Target: minimum direct gap of AlGa2P3 (P3m1) equal to 2.55 eV, tolerance 0.01 eV. Variable: shear strain between [11-20] and [1-100]. Method: HSE06@PBE. Program: GPAW. Structures used in these calculations had been relaxed with PBE. Runs are available only at the following settings: 0, +1.2, +2.4 and +3.6 %.

At 0 %, the calculated value is 2.60 eV. First run: boundary setting, value too high. Consequently only one direction is open. The next run, with +2.4 %, returns 2.50 eV. From a linear estimate the target lies at about +1.2 %. At +1.2 %, the nearest available setting, the value is 2.56 eV. This is within the tolerance, and the search ends.